# Target linear thermal expansion coefficient at 300 K search across crystals of four elements

Goal: find which of 13 crystals of four elements has a linear thermal expansion coefficient at 300 K of 13 ×10⁻⁶/K, within 1 ×10⁻⁶/K. We calculate the linear thermal expansion coefficient at 300 K one candidate at a time with PET-OMAD-S in UPET.

Earlier calculations give the shear modulus for each candidate, listed in the table below.

| candidate | shear modulus (GPa) |
|---|---|
| InBPN (P3m1) | 65.2 |
| K3LaY2Te6 (C2/m) | 15.0 |
| Ca2WMoO8 (I-4) | 33.3 |
| SrMo2PbO8 (I-4) | 28.2 |
| Ca2MgCd3Sb4 (Cm) | 21.7 |
| Nb3VFe4Sb4 (P-43m) | 65.4 |
| Na2LiY3S6 (C2/m) | 27.9 |
| Na3ScIn2S6 (C2/m) | 30.0 |
| Nb2FeRuSb2 (P-4m2) | 68.3 |
| Sr2H2BrCl (P4mm) | 21.1 |
| CsRb3Pd2C4 (Cm) | 13.2 |
| Hf4Ni4GeSn3 (P-43m) | 71.5 |
| Ga4SbAs2P (R3m) | 35.2 |

Within crystals of four elements, earlier results show that a higher shear modulus mostly means a smaller linear thermal expansion coefficient at 300 K. The search relies on this rule for these crystals only. We start with Nb3VFe4Sb4 and get 8 ×10⁻⁶/K. Too low. We pick Ga4SbAs2P with a lower shear modulus of 35.2 GPa and obtain 6 ×10⁻⁶/K. Ga4SbAs2P goes the wrong way despite its shear modulus. The shear modulus alone does not decide the outcome, and the search goes on. Since the value is too low, we try CsRb3Pd2C4, which has a lower shear modulus (13.2 GPa). Result: 25 ×10⁻⁶/K. A straight line through the last two results puts the target at a shear modulus of about 27.1 GPa. Of the candidates left, Na2LiY3S6 comes nearest (27.9 GPa) and gives 15 ×10⁻⁶/K. The linear estimate from the last two results points to a shear modulus near 30.8 GPa. The closest remaining candidate is Na3ScIn2S6, at 30.0 GPa. Result: 19 ×10⁻⁶/K. The value for Na3ScIn2S6 drifts away from the target. The shear modulus guides the search only in part, and we proceed. Since the value is too high, we try Ca2WMoO8, which has a higher shear modulus (33.3 GPa). Result: 13 ×10⁻⁶/K. This is the crystal we want, and the search ends.